This section determines, by PET-OMat-S calculations in UPET, the biaxial strain in the (001) plane for which the maximum zone-centre phonon frequency without LO shift of In4As3P (P-43m) is 272.55 cm⁻¹, within 0.50 cm⁻¹. Calculations can be carried out only at the following settings: 0, +0.8, +1.6 and +2.4 %.

Starting at 0 %, the calculation gives 278.49 cm⁻¹.

At the limit of the range the value obtained was higher than required. The search therefore moves inward to +1.6 %, for which the calculation gives 272.77 cm⁻¹. This result lies within the tolerance, and the search ended.